## Candidate search by ionisation energy across sheets that contain oxygen

This memo reports a search among 8 sheets that contain oxygen for one with an ionisation energy of 8.6 eV, to within 0.1 eV. Candidates are calculated one after another with PBE using CP2K. Before these calculations, all structures were relaxed using PBE+D3(BJ). Below are the candidates with their band gap, obtained in earlier calculations.

```
candidate          form  band gap (eV)
TaVO5          2 layers          1.813
Ta2Mo2O11      2 layers          2.656
NbIBrO         2 layers          0.754
CdMoTeO6       2 layers          3.110
WMoO4          2 layers          0.975
PtO2       single layer          1.674
Nb2O5          2 layers          2.740
WO2            2 layers          1.210
```

Among sheets that contain oxygen, a larger band gap has mostly gone with a higher ionisation energy in earlier results, and the search uses this as a guide. The first candidate is WO2, and its ionisation energy comes out as 6.5 eV. Since the result falls short, Ta2Mo2O11 is chosen for its larger band gap of 2.656 eV. Result: 8.6 eV. Since this crystal fits, the search stops after two runs.